Finding the biaxial strain in the (10-10) plane that gives MgZn4O5 (R3m) the strain normal to the plane we want

Which biaxial strain in the (10-10) plane gives MgZn4O5 (R3m) a strain normal to the plane of -2.3 %, to within 0.2 %? We find out by calculating with rigid-ion Morse in LAMMPS 22 Jul 2025. The runs are limited to -2, -1, +1 and +2 %, and nothing in between.

Running first at +1 %, we get -1.2 %. Right now we are too high. Here the physics helps: a crystal that is stretched in a plane usually gets thinner across it. That points us to +2 %, which gives -2.4 %. That is within the tolerance, so we stop here after two runs.